Target for this series: a band gap of 1.22 eV for ZnTe (wurtzite), within 0.01 eV, by adjusting the strain along [0001] under uniaxial stress. Calculations are done with LDA in CP2K. No settings other than 0, +0.8, +1.6 and +2.4 % could be computed in this series.

A first calculation was made at 0 %. It gave 1.41 eV. Because the first run was made at the extreme setting and its result was too high, the search can proceed in one direction only. The run at +0.8 % followed and gave 1.35 eV.

According to a linear estimate based on the last two runs, the target lies at about +2.53 %. The nearest possible setting is +2.4 %, and it gave 1.22 eV. This result falls within the accepted tolerance around the target of 1.22 eV. No further setting was tested.